Among 11 crystals that contain rubidium, one with a Young's modulus of 15 GPa to within 1 GPa is sought. Each candidate in turn is calculated with rev-vdW-DF2 in CP2K 2026.2.

For each candidate the mean nearest-neighbour distance is already known from earlier work of this kind and appears in the table that follows.

| candidate | structure | mean nearest-neighbour distance (Å) |
|---|---|---|
| Rb2Ca2BrCl5 | Cmmm | 2.8941 |
| Rb2Te | antifluorite | 3.6904 |
| CsRbNaScF6 | P4/nmm | 2.2719 |
| Rb2Sr2I3Cl3 | Pmmm | 3.1831 |
| CsRbCd2Br6 | Fm-3m | 2.9997 |
| RbH | rock salt | 2.9880 |
| CsRbPdIBr5 | Imm2 | 2.8209 |
| Rb2Ge2I3Cl3 | Pmmm | 2.9541 |
| RbCdBr3 | cubic perovskite | 2.9897 |
| RbF | rock salt | 2.8341 |
| Rb2O | antifluorite | 2.9402 |

For crystals that contain rubidium, previous results indicate that the Young's modulus is mostly lower where the mean nearest-neighbour distance is larger. The search uses this to select candidates.

First, CsRbCd2Br6 is calculated. Its Young's modulus comes out as 35 GPa.

The result is too high. The next candidate therefore has a larger mean nearest-neighbour distance: Rb2Te, at 3.6904 Å, which gives 15 GPa.

It is thus the crystal that was looked for.